Question: at what share of W replaced by Re is the volume per atom of WSeS (P-6m2) equal to 18.61 Å³, within 0.04 Å³? Method: PBE+D3(BJ) calculations with VASP 6.6.1. Only the settings 0, 50, 75 and 100 % are available for runs.

The first run, at 75 %, gives 18.04 Å³. We are too low, and a single run says nothing about the direction. So we also run at 50 %, which gives 18.17 Å³. The result moved toward the target but did not reach it. Going further, to 0 %, gives 18.59 Å³. That is close enough to 18.61 Å³, so we stop.